It is to be found which of 11 crystals that contain sulfur reaches a mean nearest-neighbour distance of 2.3510 Å to within 0.0200 Å. For this, TPSS calculations in VASP are run on one candidate at a time.

The following table gives the mean atomic mass, already known, for each candidate.

| candidate | structure | mean atomic mass (u) |
|---|---|---|
| Pb2Se3S | Fmm2 | 113.9 |
| In2TeS2 | I4_1md | 84.3 |
| Ga2S3 | Cc | 47.1 |
| ScPS4 | I-4 | 34.0 |
| CdS | rock salt | 72.2 |
| In2S3 | Cc | 65.2 |
| TeSO6 | R-3 | 32.0 |
| Sr2PdS3 | Immm | 63.0 |
| Mg3SeS2 | I4/mmm | 36.0 |
| TaCu3S4 | P-43m | 62.5 |
| TaS | NiAs type | 106.5 |

For crystals that contain sulfur, it is known from earlier results that a higher mean atomic mass mostly goes with a larger mean nearest-neighbour distance. Candidates are chosen with this in mind.

A first calculation was made for CdS, giving 2.7409 Å.

The last result lies above the target, which points to a crystal with a lower mean atomic mass. ScPS4, at 34.0 u, produces 2.1346 Å.

A straight line through the last two results puts the target at a mean atomic mass of about 47.6 u. Of the remaining candidates, Ga2S3 comes nearest (47.1 u), and it gave 2.2602 Å.

The linear estimate based on the last two results is a mean atomic mass of about 56.6 u. Since TaCu3S4, with 62.5 u, comes nearest among the remaining candidates, it was chosen, and 2.3397 Å was found.

This crystal is therefore taken to be the one sought, and the search is concluded after four runs.